## Screening crystals that contain arsenic by minimum direct gap

The aim is to find, among 13 crystals that contain arsenic, a crystal whose minimum direct gap comes to 1.3 eV within 0.1 eV. The minimum direct gap of one candidate at a time is calculated with TPSS in VASP. The geometries come from an earlier relaxation with PBE and were kept as they were for the present calculations. For every candidate, the mean atomic mass is known in advance and is listed in the following table.

| candidate | structure | mean atomic mass (u) |
|---|---|---|
| Al2GaAs2P | Imm2 | 51 |
| Ga8AsP7 | F-43m | 53 |
| CdPb2As2 | Cmc2_1 | 135 |
| Li3As | Fm-3m | 24 |
| B5Sb3As2 | R3m | 57 |
| AlIn2As3 | P3m1 | 80 |
| AlInAs2 | P-4m2 | 73 |
| Al2In2SbAs2P | Pmm2 | 73 |
| Al3Ga2SbAs4 | R3m | 64 |
| Ca3Zn6BiAs3P2 | P31m | 67 |
| Li2TaAsO6 | R3 | 37 |
| Al2Ga3As4P | R3m | 59 |
| Al3Ga2As5 | Imm2 | 60 |

The choice of candidates followed a trend seen in earlier results for crystals that contain arsenic, where a higher mean atomic mass mostly comes with a smaller minimum direct gap. For AlIn2As3, the first crystal tried, the result is 0.2 eV. Being below the target, this calls for a lower mean atomic mass. The next candidate is therefore Al2GaAs2P, whose mean atomic mass of 51 u leads to 1.8 eV. A straight line through the last two results puts the target at a mean atomic mass of about 60 u. Of the candidates left, Al3Ga2As5 comes closest, with 60 u, and gives 1.3 eV. With this the search ended, since this crystal meets the target of 1.3 eV, after three runs in total.